Which share of Ge replaced by Si brings the shear modulus of Ge (diamond) to 62.5 GPa, give or take 0.6 GPa? The answer comes from PBE calculations in GPAW 26.7.0. At present, the runs are limited to 25, 62.5, 87.5 and 100 %.

At 25 %, the starting run gives 50.8 GPa. A first run at the edge of the range gave a value that was too low. Because settings remain on one side only, 62.5 % is tried next. It gives 57.0 GPa.

Drawing a straight line through the last two results puts the target near 96 %. The closest setting on offer, 100 %, gives 62.1 GPa. This is within the tolerance, so the search ends here.